Goal of this workflow: among 15 crystals that contain bismuth, find one whose Young's modulus is within 5 GPa of 165 GPa. The candidates are calculated one at a time in UPET at the PET-OMat-S level. Earlier calculations give the mean nearest-neighbour distance of all candidates, collected in the following table.

| candidate | structure | mean nearest-neighbour distance (Å) |
|---|---|---|
| NaBiSe2 | Fd-3m | 3.00 |
| InCuSnBi | P3m1 | 2.83 |
| Ga2In2BiAs3 | P3m1 | 2.62 |
| PtBi | CsCl type | 3.05 |
| PbBi | rock salt | 3.26 |
| AlGa5Bi6 | Cm | 2.80 |
| AlB3Bi2As2 | Cm | 2.22 |
| NaLaBiI | P4/mmm | 3.31 |
| Al2Ga2Bi3As | Fmm2 | 2.62 |
| Sc2FeBiO6 | R3 | 2.08 |
| Be3BiN | Pmmm | 1.97 |
| Mn2BiSbO6 | Cm | 2.01 |
| B3BiSbAs | P3m1 | 2.20 |
| InFeBi2O6 | R3 | 2.12 |
| LiBiS2 | R-3m | 2.77 |

In earlier results for crystals that contain bismuth, the Young's modulus was mostly lower where the mean nearest-neighbour distance was larger. We use that to pick the next candidate.

To begin, we calculate NaLaBiI and obtain 41 GPa. Below target. Going to a smaller mean nearest-neighbour distance, we calculate Sc2FeBiO6 (2.08 Å) and get 164 GPa. That matches 165 GPa within the tolerance, so this crystal is the one, found after two runs.